The aim is to find the thickness of a film with (10-10) faces that brings the surface energy of MgS (wurtzite) to 0.490 J/m², to within 0.007 J/m². Calculations use r2SCAN in GPAW. Any run has to use one of 3.5, 7, 10.5 and 13.9 Å.

A first run at 7 Å returns 0.613 J/m². This lies above the target. A second run at 3.5 Å sets the direction and gives 0.495 J/m². This lies within the tolerance of the target, so the search ends after two runs.